Which share of Sb replaced by As gives Al3GaSb4 (Pm) a lattice parameter a of 7.1551 Å, within 0.0300 Å? We address this with PBEsol calculations in VASP. Calculations are available only at 0, 25, 50, 75 and 100 %.

At 100 %, the first calculation yields 6.5848 Å.

The opening run, at an extreme setting, returns too low a value. This leaves settings on one side only. With 75 %, the result is 6.7272 Å.

The direction is correct and the distance is not yet sufficient. A run at 50 % returns 6.8644 Å.

The last step approached the target without reaching it. We push on to 25 % and obtain 7.0007 Å.

We are moving in the right direction. The step was too small, so we try 0 %. The result is 7.1443 Å.

It matches 7.1551 Å within the tolerance. The search ends after five runs.